At which pressure does the mean nearest-neighbour distance of In2SbAs (P3m1) reach 2.69 Å, within 0.01 Å? To answer this, calculations with r2SCAN in GPAW are run at several settings. A run is possible at each of 0, 1.5, 3 and 4.5 GPa, and these are the only settings we can use.

A first calculation at 1.5 GPa returns 2.67 Å. The result up to this point is too low. It is known that pressure usually brings the atoms closer together, so the setting has to be shifted accordingly, and with 0 GPa the calculation gives 2.69 Å. Since this is within the tolerance, no further runs are needed, and the search ends after two runs.